Selection of a crystal by band gap from crystals that contain oxygen

We screen 12 crystals that contain oxygen for a band gap of 1.49 eV, within 0.10 eV, calculating one candidate after another with WC in GPAW. All structures had been relaxed with rev-vdW-DF2 before these calculations.

Known values of the mean atomic mass for the candidates:

```
candidate  structure  mean atomic mass (u)
As3H5O10         P-1                  21.7
WSiAs2O8          Pm                  40.8
SiAs2TeO8         Pm                  36.1
BiFeO3          P4mm                  62.6
CdPbO2        P4/nmm                  87.9
CdMoTeO6     P-42_1m                  48.0
RuBiO3          P4mm                  71.6
CuPbO2        P4/nmm                  75.7
MoSiAs2O8         Pm                  33.5
GeSnO2        P4/nmm                  55.8
ZnPbO2        P4/nmm                  76.1
MgGeO2        P4/nmm                  32.2
```

Earlier results for crystals that contain oxygen show that those with a higher mean atomic mass mostly have a smaller band gap, which guides the choice.

The search begins with CdPbO2, at 1.11 eV. The value is below the target. A candidate with a lower mean atomic mass, ZnPbO2 at 76.1 u, gives 1.20 eV. By a straight line through the two latest results, the target lies near a mean atomic mass of 38.1 u. SiAs2TeO8, at 36.1 u, is nearest and gives 1.50 eV. This crystal satisfies the target within tolerance and is the one sought.